This memo sets out a search among 10 crystals of two elements for an elastic constant C33 of 24.9 GPa within 6.0 GPa, calculating one candidate at a time with PET-MAD-S 1.6+D3(BJ) in UPET 0.3.1.

Earlier calculations give the following values of volume per atom for the candidates.

```
candidate,volume per atom (Å³)
ZnS (R3m),19.30
Sn3N4 (P31c),16.84
Sb2Te3 (R-3m),32.88
Bi2Se3 (R-3m),28.79
ZnSe (R3m),22.38
HfSe2 (CdI2 type),25.09
GaAs (wurtzite),22.46
MgCl2 (R-3m),22.14
TaP (I4_1md),15.41
MgI2 (R-3m),33.90
```

Among crystals of two elements, a larger volume per atom has generally gone with a lower elastic constant C33 in earlier results, and the search is steered accordingly.

We began with TaP, which gives 257.9 GPa. The value exceeds the target. We therefore moved to MgI2, whose volume per atom is larger at 33.90 Å³, and obtained 26.0 GPa. The result lies within tolerance of the target of 24.9 GPa, so the search closes with this crystal.